### Crystals of space group P-42m screened for band gap

Target: a band gap of 2.016 eV, within 0.200 eV. Candidates: 13 crystals of space group P-42m. Method: r2SCAN in VASP, one candidate per run. Geometry relaxation had been carried out with PBE and was not repeated here. The following table lists the candidates with their mean atomic masses, which are known beforehand.

| candidate | mean atomic mass (u) |
|---|---|
| MgZn5Sb4 | 83.82 |
| Ga2InSbN4 | 54.01 |
| ZrHf2TiO8 | 52.01 |
| ZrHf3O8 | 62.89 |
| ZrTiGe2O8 | 34.36 |
| Zr2HfTiSe8 | 86.71 |
| Y4P2Se2S | 67.51 |
| Zr2HfTiS8 | 55.44 |
| Zr2HfTiO8 | 44.73 |
| Zn3Cd3P4 | 65.73 |
| CaZn6CdS8 | 50.08 |
| Cd3Hg3P4 | 106.29 |
| BaNaGaIn2P4 | 64.84 |

The selection uses a trend from earlier results for crystals of space group P-42m: where the mean atomic mass is higher, the band gap is mostly smaller. First run: Ga2InSbN4, with a band gap of 0.000 eV. The result falls short of the target. The next candidate has a lower mean atomic mass: ZrTiGe2O8 (34.36 u), which gives 1.894 eV. The result matches the target, which identifies this crystal as the one sought and ends the search.